My aim was to find a crystal among 12 crystals of two elements with an elastic constant C11 of 398.7 GPa, allowing a deviation of 20.0 GPa. Each candidate was calculated separately with PBEsol in VASP. For each candidate, the volume per atom is known from earlier calculations, as shown in the following table.

| candidate | volume per atom (Å³) |
|---|---|
| NbPt3 (Cu3Au type) | 15.4 |
| VSe (rock salt) | 17.6 |
| HgH2 (rutile) | 14.6 |
| BeTe (wurtzite) | 22.1 |
| WAs2 (I4/mcm) | 16.5 |
| CuAu3 (Cu3Au type) | 15.7 |
| GeSn (rock salt) | 23.2 |
| Al2Ru (P4/mmm) | 16.6 |
| WN2 (P-6m2) | 9.5 |
| TiB (rock salt) | 11.3 |
| Na2Pt (P6_3/mmc) | 20.6 |
| TiMo (CsCl type) | 15.3 |

For crystals of two elements, earlier results suggest that the elastic constant C11 is mostly lower when the volume per atom is larger. I used this rule to pick candidates.

I started with BeTe, which gave 119.0 GPa. To bring the result up, I went to NbPt3, which has a smaller volume per atom (15.4 Å³). Its result was 385.8 GPa. I took this crystal as the answer, having made two runs.